**Searching crystals that contain silicon for a chosen Debye temperature**

We search among 16 crystals that contain silicon for one with a Debye temperature of 180 K. A difference of 20 K is allowed. Each candidate is calculated in turn with MACE-MPA-0 in MACE.

The mean atomic mass is already known for every candidate. The table lists it.

| candidate | mean atomic mass (u) |
|---|---|
| ZrHfSiGeSe8 (I-4) | 84 |
| TiNi5Si2B (Amm2) | 45 |
| Mg4SiSnO8 (F-43m) | 27 |
| BaSc2Si2O8 (P-3c1) | 32 |
| CoNi5PdIrSi8 (Pm) | 55 |
| Si9GeSn2 (P31m) | 47 |
| YTaSi2O8 (I-4) | 38 |
| La2ZnSiO6 (R-3) | 47 |
| Si6GeSnC6 (R3m) | 31 |
| Mg2SiGeN4 (Pc) | 26 |
| Si3Ge3SnC (Amm2) | 54 |
| ZrSiC2 (P3m1) | 36 |
| HfSi2SnO8 (I-4m2) | 40 |
| HfSi2GeO8 (Pmmm) | 36 |
| HfTa3Si4 (Pm) | 104 |
| Ni3PtSi8 (R-3m) | 50 |

For crystals that contain silicon, earlier results link mean atomic mass and Debye temperature. Where the mean atomic mass is higher, the Debye temperature is mostly lower. This helps us pick candidates.

First we calculate La2ZnSiO6. Its Debye temperature is 478 K. The result is too high. A crystal with a higher mean atomic mass should help. We choose ZrHfSiGeSe8, at 84 u, and get 192 K. The result is close enough to 180 K, and the search stops here.